**Candidates among films with (100) faces for a specified ionisation energy**

Using HSE06 in VASP 6.6.1, I calculate the ionisation energy of one candidate at a time, looking among 9 films with (100) faces for a value of 5.09 eV within 0.10 eV. All calculations start from structures relaxed with PBE. I start from the band gaps of the candidates, which earlier calculations provide:

```
candidate       crystal structure                   film  band gap (eV)
NbCuO3(100)                  C2/m                  7.6 Å            2.7
Sc2GeTe4(100)               I-4m2                  8.9 Å            1.2
TiO2(100)                  rutile                 11.6 Å            3.5
SrZrO3(100)                  Pnma                 11.8 Å            5.1
Zn2CdS3(100)                I-4m2                  7.9 Å            3.0
Si2Sn(100)                   C2/m        6.2 Å, H-capped            1.8
Al5AsP4(100)                  I-4                  8.8 Å            1.2
CsGaS2(100)                  C2/c                 10.7 Å            3.5
Zr2Ti2SO7(100)                  –  8 Å, S at the surface            4.2
```

For films with (100) faces, earlier results show band gap and ionisation energy mostly rising together: a larger band gap usually means a higher ionisation energy. I pick candidates accordingly. First, SrZrO3(100): 6.82 eV. Too high. I pick TiO2(100), with a smaller band gap of 3.5 eV, and get 8.65 eV. The result of TiO2(100) moved away from the target, against the rule of thumb, so the band gap is not all that counts. Since the value was too high, the next candidate had a smaller band gap. This was Sc2GeTe4(100), with a band gap of 1.2 eV, and it gave 5.07 eV. The result is close enough to 5.09 eV. I take this crystal as the answer.